**Finding the pressure that gives MgB2 (P6/mmm) a desired Fermi velocity**

For MgB2 (P6/mmm), we searched for the pressure that brings the Fermi velocity to 8.8 ×10⁵ m/s, allowing a deviation of 0.1 ×10⁵ m/s, using LDA as implemented in VASP. Runs are available at 0, 5, 10 and 20 GPa and at no other settings.

Our first calculation was done at 0 GPa. It yields 8.4 ×10⁵ m/s. Because the first run was already at a limit of the range and came out too low, the remaining choices all fall on one side. 5 GPa was next in line and produced 8.5 ×10⁵ m/s. Following a straight line through the two most recent runs, we expect the target around 20.0 GPa. At 20 GPa, the nearest available setting, we obtain 8.8 ×10⁵ m/s. This is close enough to 8.8 ×10⁵ m/s to satisfy the tolerance, and the search stops at this point.